Which of 11 crystals of space group P2_1 that contain sulfur has a mean nearest-neighbour distance of 2.45 Å, within 0.01 Å? We calculate the mean nearest-neighbour distance one candidate at a time with PBE in VASP. The table below lists the known mean atomic mass of each candidate.

| candidate | mean atomic mass (u) |
|---|---|
| Zr2TeSO2 | 62 |
| ZrTiS4 | 45 |
| Ru2Sb2TeS | 101 |
| Ni2TeCS2 | 54 |
| Ba2SnPbS4 | 91 |
| Pd2TeS3 | 73 |
| Ni2SbPS2 | 56 |
| Co2SbAsS2 | 63 |
| Ni2AsPS2 | 48 |
| SiGeS4 | 38 |
| CoAuAs2S2 | 78 |

We let earlier results guide the choice: for crystals of space group P2_1 that contain sulfur, the mean nearest-neighbour distance is mostly larger where the mean atomic mass is higher.

1. We start with Co2SbAsS2, which gives 2.33 Å.
2. Since the value is too low, we choose Pd2TeS3, with a higher mean atomic mass of 73 u, and obtain 2.45 Å.

That matches the target 2.45 Å within the tolerance, and the search stops at this crystal after two runs.